For Li2ICl (R-3m), the question is which biaxial strain in the (10-10) plane yields a density of 3.747 g/cm³ within 0.010 g/cm³. Calculations with LDA, carried out in VASP, provide the answer. No settings other than -3.6, -2.4, -1.2 and 0 % were considered in the runs.

A first calculation at -2.4 % gives a value of 3.771 g/cm³. The current value is too high, and the physics offers a clear guide here: stretching a crystal usually lowers its density. Following this, the search turns to 0 %, where the value is 3.657 g/cm³. The runs at -2.4 % and 0 % enclose the target. A calculation at -1.2 %, between them, gives 3.715 g/cm³. No available setting meets the target of 3.747 g/cm³ within the tolerance. The results for the neighbouring settings -2.4 % and -1.2 % bracket it, but both miss. Of the two, -2.4 % comes closest, giving 3.771 g/cm³, and linear interpolation places the target at roughly -1.9 %.